At which biaxial strain in the (100) plane does the band gap of Al3GaO6 (Cm) reach 3.69 eV, within 0.02 eV? We answer this with calculations using PBE in VASP. The runs are limited to -2, -1, 0, +1 and +2 %.

The first setting tried is −2 %. It yields 3.85 eV. The first run was made at an extreme setting. Its result was too high. That leaves only the settings on one side. The next choice is 0 %, which gives 3.66 eV. One result at −2 % and one at 0 % enclose the target. The next setting, −1 %, lies between them. It gives 3.75 eV. No setting meets the tolerance. The neighbouring settings −1 % and 0 % bracket the target of 3.69 eV. The closest result comes from 0 % and is 3.66 eV. A straight line between the two results gives about −0.3 % for the target.